The Young's modulus of ZnO (zinc blende) as a function of share of O replaced by S

This section follows a search for the share of O replaced by S at which the Young's modulus of ZnO (zinc blende) equals 100.7 GPa within 1.0 GPa, using PBE in VASP. Runs exist for 0, 25, 50, 75 and 100 % and for no other settings, so the question has to be answered on this grid.

A first calculation at 50 % yields 94.3 GPa. We are below the target, and with only one run the way forward is not clear. At 0 % the value is 110.6 GPa.

From a straight line through the two latest points, the target should lie near 30 %. The closest setting available, 25 %, yields 101.4 GPa. This is within the tolerance of the target, so the search ends here.